## Finding the biaxial strain in the (001) plane that gives BaSb2 (P2_1/m) its target density

We look for the biaxial strain in the (001) plane that gives BaSb2 (P2_1/m) a density of 5.676 g/cm³, to within 0.010 g/cm³, using r2SCAN in the unnamed plane-wave code. We can run the calculations only at -1.5, 0, +1.5 and +3 %.

We start at 0 % and get 5.822 g/cm³. The current value is too high. Because stretching a crystal usually lowers its density, the search continues with +3 % and gets 5.680 g/cm³. The result falls within the tolerance, and the search ends.